# Finding the strain along [010] under uniaxial stress at which ZrHfGe2O8 (C2/m) reaches a target band gap

Exercise: at which strain along [010] under uniaxial stress does the band gap of ZrHfGe2O8 (C2/m) reach 2.92 eV, within 0.01 eV? Calculations with G0W0@PBE in VASP 6.6.1 answer this. The geometries come from an earlier relaxation with another method, PBE. Runs are possible only at 0, +0.5, +1 and +1.5 %.

At 0 %, the first run gives 2.95 eV. Too high already at the end setting: this leaves only the settings on one side. Trying +0.5 % next gives 2.92 eV. The result meets the target 2.92 eV within the tolerance, so no further run is needed.